Search over strain along [100] under uniaxial stress for Nb4MnC2S4 (P2/m). Goal: maximum atomic spin moment 1.593 μB ± 0.006 μB. Each run uses PBEsol in GPAW. Runs are available only at 0, +1, +2 and +3 %.

First run, at +3 %: 1.688 μB. Run one sat at the edge of the available settings and came out too high. With one side left to search, +2 % is next. Result: 1.638 μB. By a linear estimate the target lies at about +1.1 %. The next run is at the nearest available setting, +1 %: 1.597 μB. The target is 1.593 μB, and this result is within tolerance. The search ends after three runs.

Runs, in order of execution:

```
strain (%)  max. spin moment of an atom (μB)
3                                      1.688
2                                      1.638
1                                      1.597
```